The goal is a volume per atom of 15.01 Å³ for AlBAsN (P-6m2), within 0.05 Å³. The setting varied is the share of As replaced by P. Calculations use PBE+D3(BJ) in Quantum ESPRESSO. Runs are possible only at the following settings: 0, 25, 50, 75 and 100 %.

The first run is at 75 %. It gives 14.29 Å³. The target is higher than this result. A second point is needed to find the direction. At 25 %, the value is 14.74 Å³. The last step fell short. The search continues past it, at 0 %. The calculation gives 14.99 Å³. The result is close enough to the target. The search finishes after three runs.